In2SeS (R3m): setting the mean nearest-neighbour distance by biaxial strain in the (0001) plane

This entry tracks a search over biaxial strain in the (0001) plane for In2SeS (R3m). The target is a mean nearest-neighbour distance of 2.6611 Å within 0.0010 Å, and each run uses optB88-vdW in SIESTA. Of all possible settings, only -0.75, 0, +0.75 and +1.5 % can be used in a run.

Starting point -0.75 % yields 2.6387 Å. Current result is too low, and stretching a crystal usually moves its atoms apart. That points to 0 %, which comes out at 2.6460 Å. A straight line through the last two runs reaches the target near +1.55 %. The nearest available setting is +1.5 %, which gives 2.6610 Å. That is within tolerance, so the search stops here.

Below is the full list of runs, kept in the order in which they were done.

| strain (%) | mean nearest-neighbour distance (Å) |
|---|---|
| -0.75 | 2.6387 |
| 0 | 2.6460 |
| 1.5 | 2.6610 |